# Screening films that contain selenium for a chosen ionisation energy

We seek a crystal among 14 films that contain selenium with an ionisation energy of 6.51 eV, within 0.08 eV. The ionisation energy is computed for one candidate at a time. The calculations use HSEsol in VASP 6.6.1. All structures had been relaxed with PBE before this step. From earlier calculations we have the following band gaps.

```
candidate	crystal structure	film	band gap (eV)
Bi2SeO2(101)	I4/mmm	7.5 Å	2.46
Hg2SeS(11-20)	P3m1	8.7 Å	1.57
Mg3SeO2(11-20)	P-3m1	9.9 Å	0.62
Ge3TeSeS(010)	Cm	10.0 Å	1.10
Cd2HgTe2Se(100)	I-4m2	9.2 Å	1.53
GeSe2(110)	I-42d	12.9 Å	2.33
CuBiSeO(100)	P4/nmm	7.9 Å	1.19
Zn3Se2S(10-10)	P6_3mc	10.3 Å	2.71
MgCdSe2(11-20)	P3m1	8.6 Å	2.90
Mg4Te3Se(010)	Cm	11.3 Å	3.19
Cd2TeSe(11-20)	P3m1	4.5 Å	2.94
NaCrSe2(11-20)	R-3m	7.6 Å	0.99
Mg2SeS(11-20)	P3m1	10.3 Å	3.82
Ge2SnTeSe2(11-20)	P3m1	4.1 Å	1.53
```

For films that contain selenium, band gaps and ionisation energies mostly rise together in earlier results. So a larger band gap points to a higher ionisation energy. The choice follows this rule.

The search begins with Mg2SeS(11-20). It gives 6.94 eV. The result lies above the target. So we move to a smaller band gap. Mg4Te3Se(010), with 3.19 eV, gives 6.47 eV. The search ends with Mg4Te3Se(010). Its value, 6.47 eV, meets the target. It took two runs.